My aim was to find a crystal among 8 crystals of space group P4/mmm with a transverse speed of sound of 4.36 km/s, allowing a deviation of 0.05 km/s. Each candidate was calculated separately with MACE-MPA-0 in MACE.

Since the mean atomic mass was already available for all candidates, I collected it in this table.

| candidate | mean atomic mass (u) |
|---|---|
| Fe2PdRh | 80.3 |
| InNi6Sn | 73.2 |
| HfNbV2N4 | 53.7 |
| CaMgTi2P4 | 35.5 |
| FeCu | 59.7 |
| BaZrAl2O6 | 37.9 |
| Co2NiCu | 60.0 |
| NaEuGa6 | 74.2 |

Among crystals of space group P4/mmm, a higher mean atomic mass mostly goes with a lower transverse speed of sound, according to earlier results. This helped me decide which candidate to try.

I started with InNi6Sn, which gave 2.83 km/s. Since the result was below the target, I moved to a lower mean atomic mass and tried BaZrAl2O6 (37.9 u), which gave 4.36 km/s. This crystal is the one I was looking for, so the search ended there.